We search 14 crystals that contain aluminium for a band gap of 2.5 eV within 0.1 eV, computing one candidate at a time with revPBE in FLEUR MaX-R8.1. A separate PBE relaxation fixed the crystal structures before this step. The table gives the mean atomic mass, already known, for every candidate.

| candidate | structure | mean atomic mass (u) |
|---|---|---|
| Al2GaInSb4 | P-4m2 | 90.7 |
| ScAl3N4 | Pm-3m | 22.7 |
| Al3NiAg | P3m1 | 49.5 |
| Al2S3 | R-3c | 30.0 |
| ScAlAg2 | Heusler | 71.9 |
| ScAlIn2N4 | P2/m | 44.7 |
| Sc5Al3N8 | Pm | 26.1 |
| AlN | wurtzite | 20.5 |
| Sc2AlBi3 | P-6m2 | 124.0 |
| Mn2Al2CoNiSi2 | P-4m2 | 42.2 |
| AlB3N4 | R3m | 14.4 |
| Al2CuRh | Heusler | 55.1 |
| Al3NiPt | P3m1 | 66.9 |
| ScAl2InO6 | R3 | 31.0 |

Among crystals that contain aluminium, those with a higher mean atomic mass mostly have a smaller band gap in earlier results, and this guides our choice. First you compute ScAlAg2 and get 0.0 eV. That is too low, so the next candidate has a lower mean atomic mass: AlN, with 20.5 u. It gives 4.0 eV. A linear estimate from the last two results points to a mean atomic mass near 39.8 u. The closest remaining candidate is Mn2Al2CoNiSi2 (42.2 u), which yields 0.0 eV. Joining the last two results by a straight line, you expect the target at a mean atomic mass of about 28.6 u. You pick Al2S3, at 30.0 u, and get 2.5 eV. That matches the target of 2.5 eV, and the search ends after four runs.